At which biaxial strain in the (0001) plane does the strain normal to the plane of PBr3 (P6_3) reach 0.665 %, within 0.100 %? Calculations with PET-OMat-S+D3(BJ) in UPET are used to answer this question. Calculations are available only at the following settings: -1, -0.5, +0.5 and +1 %.

An initial run is made at +0.5 %, and it gives -0.477 %. It is well established that a crystal that is stretched in a plane usually gets thinner across it. As the current result was too low, the setting -1 % was the sensible next choice, and it returned 1.616 %. A straight line through the previous two results meets the target at approximately -0.32 %. Running at the nearest available setting, -0.5 %, gives 0.646 %. The value is acceptably close to 0.665 %, and no further runs are required.